**Screening point defects in crystals that contain nitrogen for a chosen defect formation energy**

The question here is which of 14 point defects in crystals that contain nitrogen has a defect formation energy of 6.797 eV, within 0.200 eV. We calculate the defect formation energy one candidate at a time with MACE-MPA-0 in MACE. Each candidate's outward shift of the neighbours is already known from earlier calculations, and the table collects them:

| candidate | crystal structure | defect | mean outward shift of neighbours (Å) |
|---|---|---|---|
| YAl3Ga2N6 | Cm | Al vacancy (site 3 of 3), cell of 35 atoms | 0.34 |
| HfTi4N5 | R-3m | Ti-on-Hf antisite, cell of 40 atoms | −0.03 |
| Ga3InN4 | P6_3mc | N vacancy (site 2 of 2), cell of 31 atoms | −0.08 |
| Zr6CN5 | P-3m1 | N vacancy (site 3 of 3), cell of 35 atoms | 0.06 |
| GaAl3N4 | Pm-3m | N-on-Al antisite, cell of 32 atoms | 0.07 |
| Zr3Hf3N4O6 | Cm | O vacancy (site 2 of 6), cell of 31 atoms | 0.16 |
| Zr2Hf3N5 | Immm | N vacancy (site 3 of 3), cell of 29 atoms | 0.03 |
| Sr6BiSbN2 | Fm-3m | Sr vacancy, cell of 29 atoms | 0.24 |
| AlBN2 | P3m1 | Al vacancy, −1% biaxial strain in the (0001) plane, cell of 35 atoms | 0.02 |
| GaN | rock salt | N vacancy, cell of 31 atoms | 0.01 |
| Cr2W2CN | P4mm | W vacancy (next to 4 C and 1 N), cell of 23 atoms | −0.03 |
| TaNbN2 | Cm | Nb vacancy (6-fold site), cell of 23 atoms | 0.02 |
| Co3CuN | Pm-3m | Cu vacancy, cell of 34 atoms | 0.01 |
| ScZr2CN2 | P3m1 | N vacancy (next to 6 Zr), cell of 23 atoms | 0.05 |

Earlier results give a useful rule for point defects in crystals that contain nitrogen: where the outward shift of the neighbours is larger, the defect formation energy is mostly higher as well. We let this guide the choice. We begin with the Ti-on-Hf antisite in HfTi4N5. The calculation gives 0.059 eV. With the value below the target, the Al vacancy in YAl3Ga2N6 is tried next for its larger outward shift of the neighbours of 0.34 Å. The result is 6.742 eV. This result is close enough to 6.797 eV, which makes it the crystal we were after.